Calculations with PBE in VASP 6.6.1 are used to search 11 crystals of space group Cmcm. The target is a volume per atom of 24.38 Å³, with a tolerance of 0.50 Å³. One candidate is calculated at a time.

The mean atomic mass requires no new calculation. The table shows it for every candidate.

| candidate | mean atomic mass (u) |
|---|---|
| Sr2Ni2Si3 | 53.8 |
| CaCr2GeC | 45.7 |
| SrFe3Sn6 | 96.7 |
| SmNiSn4 | 114.0 |
| RbSmMnS3 | 64.5 |
| Ca2ZnFe2Sn6 | 88.1 |
| Fe2OF3 | 30.8 |
| Y3Cr2Si3 | 56.9 |
| Er3Mn2Ge3 | 103.7 |
| Zr2HfCN2 | 66.8 |
| MgZr2O5 | 35.8 |

Earlier results suggest a rule that holds for crystals of space group Cmcm. Where the mean atomic mass is higher, the volume per atom is mostly larger as well. We follow this rule in choosing candidates.

A first calculation, for Y3Cr2Si3, gives a volume per atom of 19.63 Å³. This is too low. The next candidate should have a higher mean atomic mass. We take SrFe3Sn6, with a mean atomic mass of 96.7 u. It gives 22.14 Å³. Too low. We move to a higher mean atomic mass and select Er3Mn2Ge3, with 103.7 u. There the value is 19.77 Å³. This result for Er3Mn2Ge3 runs against the rule of thumb. Other factors besides the mean atomic mass play a part. The search proceeds. We need a higher value and turn to SmNiSn4, with a higher mean atomic mass of 114.0 u. It returns 24.12 Å³. This is the crystal we were looking for.